LaAuGe (P6_3mc): the pressure at which a target lattice parameter c is reached

This page records a search for the pressure that gives LaAuGe (P6_3mc) a lattice parameter c of 8.095 Å, within 0.007 Å. All runs were made with r2SCAN in the unnamed code. No settings other than 0, 0.5, 1, 1.5 and 2 GPa are accessible for the runs.

First, 1.5 GPa is tried. This gives 8.129 Å.

Because pressure usually shortens the lattice parameters, a value that is too high indicates on which side the next setting should lie. The setting 2 GPa was taken and yielded 8.098 Å. This result is accepted, as it falls within the tolerance of the target. The search required two runs.